Among 12 crystals that contain gallium, which one reaches a bulk modulus of 46.52 GPa, within 5.00 GPa? Candidates are calculated one by one with MACE-MPA-0 in MACE 0.3.16.

Based on earlier calculations, the candidates have the following formation energy:

\begin{tabular}{lr}
\hline
candidate & formation energy (eV/atom) \\
\hline
NdGaGe (P-6m2) & -0.710 \\
GaInCu2O4 (P-3m1) & -1.330 \\
Lu2MgGa (Heusler) & -0.302 \\
GaAuSe2 (R3m) & -0.273 \\
Al4Ga3Tl (R-3m) & 0.146 \\
Al2Ga2Cu7 (P-6m2) & -0.114 \\
YSc2Ga2N5 (R-3m) & -1.094 \\
Zn6Al3GaO12 (Cm) & -2.089 \\
Ga2O3 (Pbcn) & -1.939 \\
Ga3InSb4 (Cm) & -0.146 \\
Al4GaP5 (Imm2) & -0.591 \\
Li2GaInO4 (P2/m) & -1.938 \\
\hline
\end{tabular}

To pick the next candidate, it helps that earlier results for crystals that contain gallium show the bulk modulus mostly falling as the formation energy rises: a higher formation energy tends to mean a lower bulk modulus.

I began with Al4GaP5 and got a bulk modulus of 92.46 GPa. Too high. Moving to a higher formation energy, the next candidate is Al4Ga3Tl at 0.146 eV/atom, giving 47.65 GPa. With that, the search is over, since this crystal meets the target within tolerance.